At which shear strain between [1-100] and [11-20] does the minimum direct gap of SiC (wurtzite) come to 4.43 eV, within 0.01 eV? We settle this by calculations with r2SCAN+D4 in the unnamed plane-wave code. Calculations are available only at the following settings: 0, +1.5, +3 and +4.5 %.

We begin at +4.5 % and obtain 4.31 eV. The opening run was placed at the edge of the range of settings. Its result fell short of the target, which leaves only the settings on one side to explore. Moving to +3 % gives 4.37 eV. Drawing a straight line through the two most recent results, the target lies at roughly +1.5 %. At the nearest setting, +1.5 %, the result is 4.43 eV. This is close enough to 4.43 eV to end the search, which took three runs in total.